The question here is at which biaxial strain in the (001) plane the density of Ru3WO8 (P2/m) comes to 8.02 g/cm³, to within 0.01 g/cm³. Calculations with PBEsol in GPAW 26.7.0 are used to find it. Only the following settings can be computed: 0, +1.5, +3 and +4.5 %.

Our starting point is 0 %. There the result is 8.08 g/cm³. The result is too high. Physics helps with the next choice here: stretching a crystal usually lowers its density. Following this, we move to +3 %, which gives 7.99 g/cm³.

A linear estimate from the last two runs points to about +2.0 %. The nearest setting we can use is +1.5 %, and it gives 8.03 g/cm³. The result is within the tolerance of the target value, so no further runs are needed. In total the search took three runs.